# The volume per atom of NbAg (P4/nmm) as a function of biaxial strain in the (001) plane

The question addressed is which biaxial strain in the (001) plane brings the volume per atom of NbAg (P4/nmm) to 17.43 Å³, within 0.02 Å³. Answers are obtained from PBEsol calculations carried out in GPAW 26.7.0. Within this study, a crystal can be evaluated at -1, -0.5, 0, +0.5 and +1 % only.

The initial setting is 0 %. This gives 17.34 Å³. The result up to this point is too low. Given that stretching a crystal usually gives it more volume, the setting +1 % is examined next. It gives 17.52 Å³. According to a linear estimate based on the last two runs, the target should be met at about +0.50 %. At +0.5 %, the nearest setting that can be used, the result is 17.43 Å³. This is within the tolerance around the target, and no further runs are needed. The search required three runs in total.

The runs described above are listed below in the order in which they were carried out.

```
strain (%)  volume per atom (Å³)
0                          17.34
1                          17.52
0.5                        17.43
```